I looked for the biaxial strain in the (0001) plane at which the density of W4Te3Se5 (P3m1) hits 9.1 g/cm³ (tolerance 0.1 g/cm³), using r2SCAN+D3(BJ) in VASP. Runs are only available at -1, 0, +1 and +2 %.

At +1 % the result is 9.3 g/cm³. The value is too high, and since stretching a crystal usually lowers its density, the next run uses +2 %. It gives 9.1 g/cm³. That is close enough, so the search stops after two runs.